Adjustment of pressure toward a set c-axis product of resistivity and mean free path for Be (hcp)

This search sought the pressure giving Be (hcp) a c-axis product of resistivity and mean free path of 25.30 ×10⁻¹⁶ Ω m², within 0.04 ×10⁻¹⁶ Ω m². All runs used LDA with Elk 10.4.9. All structures were taken from prior relaxations with PBEsol. Runs were possible only at 0, 2.5, 5 and 10 GPa.

The search started at 0 GPa, which gave 25.66 ×10⁻¹⁶ Ω m². An initial value above the target, obtained at the limit of the range, left settings on only one side to try. Next was 5 GPa: 25.38 ×10⁻¹⁶ Ω m². The last step went the right way but not far enough, so the next run was at 10 GPa. It gave 25.17 ×10⁻¹⁶ Ω m². Between 5 GPa and 10 GPa, adjacent among the available settings, the result passed through 25.30 ×10⁻¹⁶ Ω m². Neither run was within the tolerance, however. The best was 5 GPa (25.38 ×10⁻¹⁶ Ω m²). Linear interpolation placed the target at roughly 6.9 GPa.

The table below records every run from this study in the order it was carried out.

| pressure (GPa) | c-axis product of resistivity and mean free path (×10⁻¹⁶ Ω m²) |
|---|---|
| 0 | 25.66 |
| 5 | 25.38 |
| 10 | 25.17 |